### Looking through crystals that contain indium for a given minimum direct gap

Our task is to find, among 14 crystals that contain indium, a crystal with a minimum direct gap of 0.78 eV, within 0.05 eV. Each candidate gets its own PBE+D3 calculation in Quantum ESPRESSO. The geometry comes from another method: we relax each crystal structure with PBE+D3(BJ) before computing anything else.

For each candidate, the mean atomic mass is already known. Here it is:

| candidate | structure | mean atomic mass (u) |
|---|---|---|
| InSe | C2/m | 96.9 |
| Ga2In2SeS3 | P3m1 | 68.0 |
| InTe | P-6m2 | 121.2 |
| GaInS2 | P6_3mc | 62.2 |
| InAuCl4 | R-3m | 75.6 |
| In4Se3S | P-6m2 | 91.0 |
| InTe | P6_3/mmc | 121.2 |
| InAuCl4 | C2/m | 75.6 |
| InS | C2/m | 73.4 |
| InBiTeSe2 | R3m | 121.9 |
| InSe | R3m | 96.9 |
| InTe | R3m | 121.2 |
| GaInSe2 | P6_3mc | 85.6 |
| InCuCl4 | R-3m | 53.4 |

We lean on a trend from earlier results. In crystals that contain indium, the ones with a higher mean atomic mass mostly show a smaller minimum direct gap, and that tells us where to look.

Our first calculation, for GaInSe2, gives a minimum direct gap of 0.39 eV. That lands too low. We choose Ga2In2SeS3, which has a lower mean atomic mass of 68.0 u, and get 0.76 eV. This crystal fits 0.78 eV, and the search ends here after two runs.